Here we look for a crystal among 10 films that contain phosphorus with an ionisation energy of 5.484 eV, within 0.060 eV, calculating the ionisation energy with PBE in the unnamed plane-wave code candidate by candidate.

The table below lists the mean nearest-neighbour distance of each candidate, taken from earlier calculations.

| candidate | crystal structure | film | mean nearest-neighbour distance (Å) |
|---|---|---|---|
| Li5Zn7In2P7(110) | – | 14 Å, In at the surface | 2.4917 |
| LiZnP(110) | half-Heusler | 6.1 Å | 2.4365 |
| InB3Sb2P2(11-20) | R3m | 7.4 Å | 2.1190 |
| AlGa2In3As3P3(10-10) | P31m | 6.2 Å | 2.4516 |
| LiMgP(10-10) | P-62m | 5.7 Å | 2.4810 |
| In3AsP2(11-20) | P3m1 | 6.4 Å | 2.5797 |
| BP(110) | zinc blende | 16.1 Å | 1.9477 |
| Ga2In2AsPN2(11-20) | – | 7 Å, P at the surface | 2.1675 |
| Al9As2PN6(100) | – | 10 Å, P at the surface | 1.9664 |
| AlGaIn2P4(010) | Cm | 6.1 Å | 2.4154 |

Among films that contain phosphorus, a larger mean nearest-neighbour distance has mostly gone with a lower ionisation energy in earlier results. That is a useful guide for picking the next candidate.

1. The first candidate is Li5Zn7In2P7(110), and its ionisation energy comes out as 3.878 eV.
2. That is below the target. Next comes BP(110), with a smaller mean nearest-neighbour distance of 1.9477 Å, and it gives 5.502 eV.

This crystal is within the tolerance, and the search is complete.